We run VASP with r2SCAN on Ti2Ta4WC7 (Cm) and change the biaxial strain in the (001) plane until the mean nearest-neighbour distance lands on 2.1584 Å, within 0.0020 Å. Here the calculations cover -2.4, -1.6, -0.8 and 0 % and no other settings.

The first run, at 0 %, gives 2.1724 Å.

Right now we are too high. Here the physics helps: stretching a crystal usually moves its atoms apart. That points us to −0.8 %, which gives 2.1626 Å.

That step goes the right way but not far enough, so we push on to −1.6 %, which gives 2.1521 Å.

The target of 2.1584 Å falls between the results for −1.6 % and −0.8 %, two neighbouring settings, but neither result lands within the tolerance. The closer one is −0.8 %, at 2.1626 Å. If we draw a straight line between the two results, it reaches 2.1584 Å at about −1.12 %.